We search for the biaxial strain in the (0001) plane that brings the strain normal to the plane of AlIn5N6 (P3m1) to 1.081 %, within 0.100 %, using PET-MAD-S 1.6 calculations in UPET 0.3.1. The available settings are limited to -1.5, -0.75, +0.75 and +1.5 %.

A first run at +1.5 % gives -1.145 %.
The value so far is too low. Since a crystal that is stretched in a plane usually gets thinner across it, the next setting is +0.75 %, which gives -0.568 %.
By linear estimate from the last two runs, the target lies at about -1.39 %. The run at -1.5 %, the nearest setting available, gives 1.091 %.
This satisfies the target within tolerance, and the search ends.